Finding a target formation energy among crystals that contain indium

Calculations with r2SCAN in VASP, one candidate at a time, should find which of 12 crystals that contain indium has a formation energy of -1.63 eV/atom within 0.07 eV/atom.

For each candidate, the volume per atom is already known from earlier calculations:

| candidate | structure | volume per atom (Å³) |
|---|---|---|
| Y2Sc4Al3InN10 | C2/m | 11.315 |
| InAg3Au3Sn | P-6m2 | 18.722 |
| AlIn2AsP2 | I-4m2 | 24.640 |
| Sc3InN4 | C2/m | 11.778 |
| Al3Ga2In3N8 | Pm | 12.470 |
| In3Au | Pm-3n | 23.751 |
| AlGaInN3 | Cm | 12.297 |
| Sc5InN6 | P2/m | 11.676 |
| ScGaIn4N6 | P3 | 14.675 |
| AlIn2As3 | I-4m2 | 26.455 |
| Y6ScInN8 | R-3m | 14.000 |
| ScInS2 | R3m | 22.753 |

Among crystals that contain indium, a larger volume per atom mostly goes with a higher formation energy, as earlier results show. The search uses this to choose its candidates. We begin with AlGaInN3 and obtain -0.79 eV/atom. Too high, so we pick a crystal with a smaller volume per atom, namely Y2Sc4Al3InN10 at 11.315 Å³. It yields -1.59 eV/atom. With this result, the search has found the crystal it needs.